The volume per atom of Ga3Sb2As (Imm2) should come to 26.14 Å³, give or take 0.02 Å³. We vary the strain along [100] under uniaxial stress and compute the volume per atom with PET-OMAD-S in UPET 0.3.1. The available settings are -2.4, -1.6, -0.8 and 0 %. No other settings can be run.

A first calculation at 0 % returns 26.45 Å³. The current value is too high, and stretching a crystal usually gives it more volume. We therefore try -0.8 % and get 26.35 Å³. A linear estimate from the last two runs points to about -2.48 %. We run the nearest setting, -2.4 %, and get 26.14 Å³. This lies within the tolerance of the target. The search took three runs.